The search covers 9 crystals of three elements, looking for an effective electron mass of 0.452 mₑ with a tolerance of 0.030 mₑ. Each candidate is calculated separately with PBE+D3(BJ) in VASP 6.6.1.

Earlier calculations give the minimum direct gap of each candidate, listed in the table below.

```
candidate,minimum direct gap (eV)
SrSnO2 (P4mm),1.2
ScAlO3 (P3m1),3.6
Zn2PbI6 (R3m),2.1
Cu2WS4 (I-42m),1.7
MgHgCl4 (P-4m2),2.4
HfCdBr6 (R3),2.9
GaInSe2 (R3m),0.3
ZnSnO2 (I4mm),1.3
CsCdBr3 (cubic perovskite),1.1
```

Within crystals of three elements, those with a larger minimum direct gap have mostly shown a larger effective electron mass in earlier results, and the selection follows this rule.

First, GaInSe2 is calculated, giving an effective electron mass of 0.072 mₑ. The next candidate, SrSnO2, has a larger minimum direct gap of 1.2 eV, chosen because the last result was too low. Its result is 0.445 mₑ. This is the crystal sought, and the search ends.